The task is to find the biaxial strain in the (0001) plane at which CdPbSe2 (R-3m) has a mean nearest-neighbour distance of 2.904 Å, to within 0.002 Å. I use PBEsol in VASP for the runs. Runs are possible at -1.5, 0, +1.5 and +3 %, and at no settings outside this list.

At +1.5 %, the first calculation yields 2.920 Å. The value so far is too high. Since stretching a crystal usually moves its atoms apart, I moved to 0 %, which gave 2.905 Å. The search is complete after two runs, as the result falls within the tolerance.